Among 10 crystals of four elements, which one reaches a band gap of 0.675 eV within 0.080 eV? The band gap is calculated for a single candidate at a time, using PBE in VASP.

The table below gives the formation energy for each candidate, as obtained in earlier calculations.

```
candidate   structure  formation energy (eV/atom)
Na2MgSnSe4       C2/m                     -0.8972
SiGe2SnS5          Cm                     -0.2546
NaCoCuS2         P3m1                     -0.4808
KLiSO            P3m1                     -1.0214
AlIn5As2N4         Cm                     -0.0133
Zr2HfGeO8        Amm2                     -2.8857
SrAu4TeC          R3m                      0.2573
Fe4NiPtB6        Amm2                     -0.2476
CsZr2BiO6      P4/mmm                     -2.4801
Mn6Co2CN       P4/mmm                     -0.0040
```

To choose the next candidate, we rely on a trend seen in earlier results for crystals of four elements: a higher formation energy mostly comes with a smaller band gap. Na2MgSnSe4 goes first, with a band gap of 0.306 eV. The result is below the target, so we pick a crystal with a lower formation energy. CsZr2BiO6, at -2.4801 eV/atom, gives 1.969 eV. A linear estimate from the last two results places the target near a formation energy of -1.2484 eV/atom. The closest remaining candidate is KLiSO, at -1.0214 eV/atom, which gives 0.704 eV. This crystal meets the target of 0.675 eV within the tolerance, which ends the search after three runs.